This memo tracks a search through 10 crystals with the rock-salt structure for a Young's modulus of 150 GPa, within 20 GPa. Each candidate is run separately with PBE in SIESTA 5.4.2.

Earlier calculations give the following formation energy for each candidate.

```
candidate,formation energy (eV/atom)
GeSe,-0.264
VC,-0.533
TiAs,-0.817
LaAs,-1.580
TaC,-0.681
MgSe,-1.309
HfC,-1.020
ZrAs,-1.108
NbC,-0.645
BaS,-2.312
```

For crystals with the rock-salt structure, earlier results point to a trend: the formation energy and the Young's modulus mostly rise together. So a higher formation energy suggests a higher Young's modulus, and we pick accordingly.

Our first run is on HfC, which gives 441 GPa.

Since the value is too high, we try LaAs, which has a lower formation energy of -1.580 eV/atom. Result: 100 GPa.

A linear estimate from the last two points lands at about -1.498 eV/atom for formation energy. The closest remaining candidate is MgSe (-1.309 eV/atom), which gives 107 GPa.

Too low. Next is ZrAs, whose formation energy is higher at -1.108 eV/atom, and it gives 160 GPa.

This one is within tolerance: ZrAs comes out at 160 GPa against a target of 150 GPa, found in four runs.